**A crystal with a set effective hole mass, chosen from crystals of space group P-3m1**

Among 9 crystals of space group P-3m1, the aim is to find a crystal with an effective hole mass of 0.29 mₑ, within 0.02 mₑ. The calculations use r2SCAN+rVV10 in the unnamed plane-wave code and treat one candidate at a time.

Values of the minimum direct gap for all candidates come from earlier calculations and are shown here.

```
candidate   minimum direct gap (eV)
ZrHf2Pb3O9                      2.9
Sr3CaNb2O9                      3.5
Hf3SnPb2O9                      2.5
Zr3SnPb2O9                      2.6
HgSnPb4Se6                      0.4
Ti3SnPb2O9                      1.6
HfSeS                           1.3
ZrHf3S8                         1.8
Sc2Ge2Te5                       0.8
```

Since earlier results for crystals of space group P-3m1 show a larger minimum direct gap mostly going with a larger effective hole mass, the minimum direct gap is used to guide the choice. The first candidate is ZrHf2Pb3O9, and its effective hole mass comes out as 0.51 mₑ. This is too high, so a crystal with a smaller minimum direct gap is next: Hf3SnPb2O9, whose minimum direct gap is 2.5 eV. It gives 0.50 mₑ. With the value too high, a candidate with a smaller minimum direct gap follows. Ti3SnPb2O9, whose minimum direct gap is 1.6 eV, gives 0.44 mₑ. The result is too high. Turning to a smaller minimum direct gap, the next candidate is HfSeS (1.3 eV), which gives 0.28 mₑ. The crystal therefore meets the condition, and no further candidates need to be checked.